## Identification of a crystal of prescribed maximum zone-centre phonon frequency without LO shift among crystals that contain aluminium

Which of 12 crystals that contain aluminium has a maximum zone-centre phonon frequency without LO shift of 338 cm⁻¹, within 20 cm⁻¹? The maximum zone-centre phonon frequency without LO shift is calculated with PBEsol in the unnamed code, one candidate at a time.

The volume per atom of each candidate is known from earlier calculations and is listed in the following table.

| candidate | structure | volume per atom (Å³) |
|---|---|---|
| AlGa5Sb6 | P3m1 | 28.6 |
| Al2In4Sb3P3 | Cm | 27.8 |
| AlFeCo2 | Heusler | 11.1 |
| SrHfAl2O6 | R32 | 10.1 |
| Al3In2AsP4 | R3m | 22.8 |
| ScAlO3 | R-3c | 9.4 |
| Al4Sb3As | Amm2 | 27.5 |
| Al2Ru | Fddd | 13.7 |
| Al3NiCu | P3m1 | 13.9 |
| ZrTaAlC | P-6m2 | 15.4 |
| Sc2AlIn2N5 | R3m | 11.2 |
| AlAsPN | Pmm2 | 15.3 |

Earlier results for crystals that contain aluminium show that a larger volume per atom mostly goes with a lower maximum zone-centre phonon frequency without LO shift. This is used to guide the choice of candidates. The search is begun with Al2In4Sb3P3, for which 359 cm⁻¹ is obtained. Since the result is too high, a larger volume per atom is required. The candidate AlGa5Sb6 (28.6 Å³) gives 320 cm⁻¹. The search is ended here, since this crystal is the one sought. It was found after two runs.